Using VASP 6.6.1 with LAK, a series of runs for ScAlN2 (P3m1) was made to locate the biaxial strain in the (0001) plane that gives a volume per atom of 12.215 Å³ to within 0.030 Å³. Runs are restricted to -4.5, -3, -1.5 and 0 %.

The first run, at 0 %, gives 12.645 Å³. So far the result is too high, and stretching a crystal usually gives it more volume. The search therefore moves to −1.5 %, where the value is 12.430 Å³. Next, −3 % is chosen as the available setting nearest to −3.0 %, where a straight line through the last two results meets the target. It gives 12.221 Å³. That is close enough to 12.215 Å³, and the search concludes after three runs.